Control of bulk modulus in CaTe (rock salt) by biaxial strain in the (001) plane

This section searches for the biaxial strain in the (001) plane that gives CaTe (rock salt) a bulk modulus of 37 GPa, with a tolerance of 1 GPa. All runs use PBEsol, as implemented in Quantum ESPRESSO. Calculations are available only at -1, 0, +1 and +2 %.

At 0 %, the first run yields 41 GPa.

This lies above the target, and the direction is not yet known. The second run, at +2 %, gives 35 GPa.

From a linear estimate through the last two points, the target lies at about +1.3 %. The run at the nearest available setting, +1 %, gives 38 GPa.

This run is within the tolerance, and the search concludes after three runs.